The task is to find the share of P replaced by As at which the band gap of Al3Ga2InP6 (Cm) reaches 1.573 eV, within 0.030 eV. Each run is an optB88-vdW calculation in SIESTA. Before these calculations, all structures had been relaxed with PBEsol. The workflow accepts 0, 33.3, 66.7, 83.3 and 100 % as settings and no others.

Starting at 100 %, the run returns 0.867 eV. With the first run at an end of the range and its value too low, only one direction is left to explore. The workflow continues with 83.3 %: 1.048 eV. The last two runs define a straight line that meets the target at about 35 %. The nearest possible setting, 33.3 %, yields 1.474 eV. The last step went the right way but not far enough. The next run goes further, to 0 %, and gives 1.565 eV. This value is close enough to the target, and the search stops here.